Looking through crystals of space group P-6m2 for a given elastic constant C11

The goal is an elastic constant C11 of 264 GPa, within 10 GPa, found among 9 crystals of space group P-6m2. The elastic constant C11 of each candidate is calculated in turn with LDA in CP2K 2026.2.

We have the mean nearest-neighbour distance for all candidates from earlier calculations. They are listed here.

<table>
<tr><th>candidate</th><th>mean nearest-neighbour distance (Å)</th></tr>
<tr><td>BN</td><td>1.438</td></tr>
<tr><td>LaAlGa</td><td>2.753</td></tr>
<tr><td>Ca2PBr</td><td>2.833</td></tr>
<tr><td>BSb</td><td>2.121</td></tr>
<tr><td>SiSn</td><td>2.454</td></tr>
<tr><td>YAlN2</td><td>2.136</td></tr>
<tr><td>BAs</td><td>1.926</td></tr>
<tr><td>B2PN</td><td>1.668</td></tr>
<tr><td>BP</td><td>1.835</td></tr>
</table>

The choice is guided by earlier results for crystals of space group P-6m2. There, crystals with a larger mean nearest-neighbour distance mostly had a lower elastic constant C11.

The first candidate is B2PN. Its elastic constant C11 comes out at 484 GPa. Since the result is too high, we turn to BSb, which has a larger mean nearest-neighbour distance (2.121 Å). It gives 268 GPa. This crystal meets the target, and we stop.